TiMoN2 (P-6m2): surface energy against thickness of a film with (11-20) faces

Question: at which thickness of a film with (11-20) faces does the surface energy of TiMoN2 (P-6m2) reach 2.712 J/m², within 0.007 J/m²? We answer this with LDA calculations in VASP. Runs can be done at 4.3, 5.7, 7.1 and 8.6 Å and nowhere else. Any answer has to come from one of these settings.

The search begins at 4.3 Å, with a result of 2.749 J/m².
The opening run used one end of the settings. Its value is above what we want. Only the settings on one side can help now. With 7.1 Å, the result is 2.670 J/m².
The results at 4.3 Å and 7.1 Å bracket the target. We try 5.7 Å, which lies in between. The result is 2.715 J/m².
This value is close enough to the target of 2.712 J/m². The search took three runs.